Log: screening crystals of space group Pm that contain sulfur by band gap

Using r2SCAN+rVV10 in VASP, I compute the band gap of one candidate after another among 10 crystals of space group Pm that contain sulfur until one is at 0.690 eV to within 0.100 eV. Before these runs, the structures were relaxed with PBEsol. For each candidate I already have the mean atomic mass:

| candidate | mean atomic mass (u) |
|---|---|
| Hg4Te2SeS | 146.1 |
| Pb2SeSO6 | 62.1 |
| Zn2Pb2Te3S | 120.0 |
| Mg4Te2SeS | 57.9 |
| Mg4TeSe2S | 51.9 |
| Zn4TeSe2S | 72.4 |
| Hg4TeSe2S | 140.0 |
| Ge2TeS | 76.2 |
| Y2Tl2S3O | 87.3 |
| Zn2Hg2Te3S | 118.3 |

From what I have seen before for crystals of space group Pm that contain sulfur, the band gap tends to fall as the mean atomic mass rises. I pick candidates on that basis. First run: Hg4Te2SeS, with a band gap of 0.000 eV. Below target. Next candidate: Zn2Pb2Te3S, mean atomic mass 120.0 u, which is lower. It gives 0.696 eV. That matches 0.690 eV within tolerance, so I have my crystal.